**Identification of a crystal with a specified ionisation energy among films with (110) faces**

The ionisation energy of 11 films with (110) faces is computed candidate by candidate at the SCAN level in VASP until a value of 5.203 eV within 0.090 eV is obtained. The crystal structures had been relaxed beforehand with PBE. The following table lists the candidates together with their band gap, taken from earlier calculations.

```
candidate       crystal structure                     film  band gap (eV)
InAs(110)             zinc blende                    8.8 Å            1.0
NaBr(110)               rock salt                    4.3 Å            4.7
MgGeP2(110)                 I-42d                    8.2 Å            1.2
GaAs(110)             zinc blende                   12.2 Å            1.0
CsKF2(110)                 P4/mmm                   11.7 Å            5.2
KAg3Se2(110)                 C2/m                    8.5 Å            2.2
RbNaICl(110)                 P4mm                    9.7 Å            4.5
LaOF(110)            half-Heusler                   10.2 Å            4.2
Ga5Bi2Sb3(110)                  –  11 Å, Bi at the surface            0.3
TiSnO4(110)                I4_1md                    9.5 Å            2.8
Ge(110)                   diamond         18.3 Å, H-capped            0.4
```

Candidates are selected on the basis that, for films with (110) faces, earlier results mostly link a larger band gap with a higher ionisation energy.

The first candidate, Ga5Bi2Sb3(110), yields an ionisation energy of 4.298 eV. The result lies below the target, and the next candidate is therefore KAg3Se2(110), whose band gap is larger at 2.2 eV. A value of 5.198 eV is obtained. This crystal is therefore the one sought, and the search was ended after two runs.